Tuning the volume per atom of Ce2SnPbO6 (R3) by biaxial strain in the (0001) plane

We look for the biaxial strain in the (0001) plane that brings the volume per atom of Ce2SnPbO6 (R3) to 16.996 Å³, to within 0.040 Å³, with PBEsol calculations run in VASP. Only 0, +1, +2 and +3 % are available as settings for the runs.

A first calculation at 0 % yields 16.206 Å³. The value so far is too low. Since stretching a crystal usually gives it more volume, the next setting is +2 %, which gives 16.612 Å³. A straight line through the last two results points to roughly +3.9 %. We take +3 %, the nearest setting available, and get 17.019 Å³. The result is close enough to 16.996 Å³, and the search ends here.

Below are the runs described above, in order of execution.

```json
[
  {"strain (%)": 0, "volume per atom (Å³)": 16.206},
  {"strain (%)": 2, "volume per atom (Å³)": 16.612},
  {"strain (%)": 3, "volume per atom (Å³)": 17.019}
]
```